# Tuning the pressure to reach a chosen lattice parameter c in BiSbO4 (Cmmm)

Here is the question. At which pressure does the lattice parameter c of BiSbO4 (Cmmm) reach 3.2843 Å, within 0.0030 Å? We answer it with SevenNet-l3i5+D3(BJ) calculations in SevenNet. The catch is that runs exist for 0, 4, 8 and 12 GPa and for nothing in between.

We start at 8 GPa. The result is 3.2608 Å.

The value came out too low. What we know is that pressure usually shortens the lattice parameters. So 0 GPa is the sensible next step. It gives 3.3053 Å.

A linear estimate from the last two points puts the target near 3.8 GPa. We run at 4 GPa, the closest available setting. That gives 3.2823 Å.

That does it. At 4 GPa we get 3.2823 Å, which counts as 3.2843 Å. We needed three runs.